**Screening crystals that contain silicon for a target density**

Which of 14 crystals that contain silicon reaches a density of 7.28 g/cm³, within 0.20 g/cm³? To answer this, I computed the density of one candidate at a time with PBEsol in VASP.

I list below the mean atomic mass of each candidate, which is known in advance.

```
candidate             mean atomic mass (u)
TiVSi2Ge2 (C2)                          50
TiTaSiC (R3m)                           67
Nb2MoSi6 (C222)                         50
SiSb (P6_3/mmc)                         75
Si4SnC5 (Imm2)                          29
Nb2NiRuSi2 (R-3m)                       67
Zr3Si3N8 (C2)                           34
NbWSi4 (I4_1/amd)                       65
Si2C (I4_1/amd)                         23
FeNiSi4 (R-3m)                          38
ZrSi4GeSn2O16 (Fmmm)                    32
YTaSi2O8 (I-4m2)                        38
TaW3Si3Ge (Pmm2)                       111
CoNi2Si2Ge (Pm)                         51
```

Within crystals that contain silicon, earlier calculations show that the density mostly rises together with the mean atomic mass, such that a higher mean atomic mass means a higher density. The search followed this trend.

The first candidate was Nb2MoSi6, for which I obtained a density of 5.94 g/cm³. The value falls short of the target. I therefore chose a candidate with a higher mean atomic mass, namely NbWSi4 (65 u), and obtained 7.76 g/cm³. That is too high. Moving to a lower mean atomic mass, I calculated CoNi2Si2Ge, whose mean atomic mass is 51 u, and found 7.24 g/cm³. With this result inside the tolerance, I identified this crystal as the one sought.